The question is which strain along [1-100] under uniaxial stress brings the uniaxial stress of PdTe2 (CdI2 type) to -1.49 GPa, within 0.10 GPa. Each run uses PBEsol in the unnamed code. The search is limited to runs at -2, -1, +1 and +2 %.

At -1 %, the result is -0.75 GPa. The value so far is too high. Since more stretching needs more tensile stress, the next run uses -2 %, which gives -1.52 GPa. The result lies within tolerance, and the search is complete after two runs. By interpolation, about -1.96 % would give exactly -1.49 GPa.